Finding the strain along [1-100] under uniaxial stress that gives SiC (P6_3mc) a chosen mean nearest-neighbour distance

For SiC (P6_3mc), we look for the strain along [1-100] under uniaxial stress that gives a mean nearest-neighbour distance of 1.8531 Å, to within 0.0010 Å. Each run is an LDA calculation in CP2K 2026.2. We can carry out runs at -1.6, -0.8, 0, +0.8 and +1.6 % and at no other settings.

The search opens with a run at 0 %, which gives 1.8686 Å.

So far the value is too high. Physics gives a clear hint here: stretching a crystal usually moves its atoms apart. Following that hint, we move to -1.6 % and obtain 1.8528 Å.

That is close enough to the target of 1.8531 Å, so we stop.

An exact value of 1.8531 Å would lie, by interpolation, at about -1.570 %.